Problem: which of 12 crystals of space group Fm-3m has an effective electron mass of 0.49 mₑ, within 0.02 mₑ? We calculate the effective electron mass one candidate at a time, with GLLB-SC in GPAW. Before these calculations, all structures had been relaxed with r2SCAN. For each candidate, the minimum direct gap is known from earlier work. We list them here.

```
candidate  minimum direct gap (eV)
Rb2SnBr6                     2.811
Na2TaNbO6                    4.173
CsTlCl3                      2.238
Na3InF6                      9.850
K2PtBr6                      2.075
CsTlF3                       3.856
K3Sb                         2.843
Ba2TiSnO6                    5.136
CsTlBr3                      1.391
Cs2PtI6                      1.161
Ba2BiSbO6                    4.262
CaSiF6                      13.895
```

For crystals of space group Fm-3m, earlier results link the minimum direct gap to the effective electron mass. A larger minimum direct gap mostly comes with a larger effective electron mass. The search follows this trend. The search begins with CsTlF3, which gives 0.77 mₑ. We are above the target. We therefore move to a smaller minimum direct gap. The candidate Cs2PtI6 has 1.161 eV and gives 0.41 mₑ. We draw a straight line through the last two results. It reaches the target near a minimum direct gap of 1.760 eV. The closest candidate left is K2PtBr6 (2.075 eV), which gives 0.50 mₑ. That is close enough to 0.49 mₑ. This crystal is our answer.